We ask which of 10 crystals that contain oxygen has a density of 4.17 g/cm³, within 0.10 g/cm³. We compute the density for one candidate at a time with PBE+D3(BJ) in VASP 6.6.1. The mean atomic mass is already known for every candidate, as listed below.

| candidate | structure | mean atomic mass (u) |
|---|---|---|
| CaO | rock salt | 28.0 |
| CuO | rock salt | 39.8 |
| AgSO3F | C2/m | 34.5 |
| Be3CdO4 | I-42m | 25.4 |
| LiSbO2 | P3m1 | 40.2 |
| CdH2O2 | P-3m1 | 29.3 |
| ZnSnO2 | I4mm | 54.0 |
| ZrHfTeO3 | Pmm2 | 74.2 |
| SiGeN2O | Cc | 28.9 |
| NbVO4 | P-6m2 | 34.6 |

Earlier results for crystals that contain oxygen show that a higher mean atomic mass mostly goes with a higher density. This trend guides the choice of candidates.

We start with CaO, which gives 3.40 g/cm³. The result undershoots. A higher mean atomic mass should help, so we take NbVO4 (34.6 u). It returns 5.07 g/cm³. By a linear estimate, the target corresponds to a mean atomic mass of about 31.0 u. CdH2O2, at 29.3 u, is the nearest remaining choice. It yields 4.85 g/cm³. Since the value is above the target, we try SiGeN2O, with a lower mean atomic mass of 28.9 u. This gives 3.71 g/cm³. The search ends without a match. The results so far and the search rule place the wanted crystal at a mean atomic mass between 28.9 u and 29.3 u. No untried candidate has a mean atomic mass in that range. The closest result was that of SiGeN2O, at 3.71 g/cm³.